Calculations with LDA, run in SIESTA, are used to find the biaxial strain in the (0001) plane that gives V2SeS3 (P-6m2) a maximum atomic spin moment of 0.025 μB within 0.030 μB. The structures used were those relaxed previously with PBE+D3(BJ), a separate method. The available settings are limited to -1.5, 0, +1.5 and +3 %, and no runs can be made at other values.

A first run is made at +3 %. It gives 0.598 μB.

Since the first run was made at an extreme setting and returned a value that was too high, the search can continue in one direction only. The next run used 0 % and gave 0.163 μB.

Drawing a straight line through the last two results places the target at about -1.0 %. The run is made at -1.5 %, the nearest setting, and gives 0.010 μB.

This value meets the tolerance, and no further runs are needed.